This search determined the pressure at which the band gap of ScGa2InO6 (R3) equalled 3.3 eV within 0.1 eV, using AM05 in Quantum ESPRESSO 7.5. Before these calculations, all structures had been relaxed using PBEsol. The available settings were limited to 0, 3, 6 and 12 GPa, and no runs were made at other values.

The search began at 0 GPa, where the calculation gave 2.8 eV. The first run, at an extreme setting, had fallen short of the target. With only one direction open, 3 GPa came next. Its result was 2.9 eV. The straight line through the two most recent results crossed the target near 15.0 GPa. At 12 GPa, the nearest available setting, the result was 3.2 eV. This met the tolerance, and the search stopped after three runs.